# Target Debye temperature of Al4SbAs3 (P-43m): scan over share of Al replaced by Ga

We searched for the share of Al replaced by Ga that brought the Debye temperature of Al4SbAs3 (P-43m) to 333.4 K, within 2.0 K, using r2SCAN calculations in VASP. Runs could be carried out only at 0, 25, 50, 75 and 100 %.

The first run, at 25 %, gave 356.9 K. The value was above the target. Since a single run gave no direction, we tried 50 % next, which gave 344.0 K. A straight line through the last two runs reached the target at about 71 %. The nearest available setting was 75 %, which gave 333.0 K. With this result inside the tolerance, the search was complete after three runs.